Among 14 crystals of space group R3, I searched for one with a volume per atom of 20.9 Å³, to within 0.5 Å³, calculating candidates one by one with PET-OMat-S in UPET. The candidates and their mean atomic masses, which are already known:

```
candidate  mean atomic mass (u)
CrAlMo4N6                 45.57
Ga3FeO6                   36.10
GaFe3O6                   33.33
AlGa5As6                  68.76
Al2GaInS6                 43.09
Mg2ZrHfS6                 51.07
Os4Si3Ge                 114.73
Ru4SiPb3                 131.75
Fe3RuC4                   39.58
Mg2TiGeO6                 26.51
Si5Ge7                    54.07
TiV2RuO6                  34.68
Mg2NbAlO6                 26.45
VCr2AlO6                  27.79
```

Among crystals of space group R3, a higher mean atomic mass has mostly gone with a larger volume per atom in earlier results, so I let that guide which candidate to try.

Starting with AlGa5As6, I obtain a volume per atom of 23.8 Å³. The result is too high. Next is Mg2ZrHfS6, whose mean atomic mass is lower at 51.07 u, and it gives 21.2 Å³. That matches the target of 20.9 Å³, so the search ends here after two runs.